Of 9 crystals that contain nickel, which reaches an elastic constant C11 of 373 GPa (tolerance 7 GPa)? Each candidate is calculated in turn with MACE-MPA-0 in MACE.

Earlier calculations give the following volume per atom for the candidates.

<table>
<tr><th>candidate</th><th>volume per atom (Å³)</th></tr>
<tr><td>FeNi4Pd (P-3m1)</td><td>12.067</td></tr>
<tr><td>NiIrRuSi6 (P3m1)</td><td>14.818</td></tr>
<tr><td>Ni4Si3Ge (R3)</td><td>11.654</td></tr>
<tr><td>CoNi2Cu (R3m)</td><td>11.159</td></tr>
<tr><td>Al7GaNi4 (R3m)</td><td>15.216</td></tr>
<tr><td>Ni2SiGe (Pmm2)</td><td>12.369</td></tr>
<tr><td>NbNi4 (I4/m)</td><td>12.213</td></tr>
<tr><td>Ni2PdSi6 (I4/mmm)</td><td>14.450</td></tr>
<tr><td>CoNi2 (CdI2 type)</td><td>10.967</td></tr>
</table>

Among crystals that contain nickel, those with a larger volume per atom have mostly had a lower elastic constant C11 in earlier results. The choice follows this trend. The first candidate, Ni2PdSi6, gives 189 GPa. Being below the target, this result points to a crystal with a smaller volume per atom. CoNi2, whose volume per atom is 10.967 Å³, gives 371 GPa. That matches the target within tolerance. The search ends with this crystal.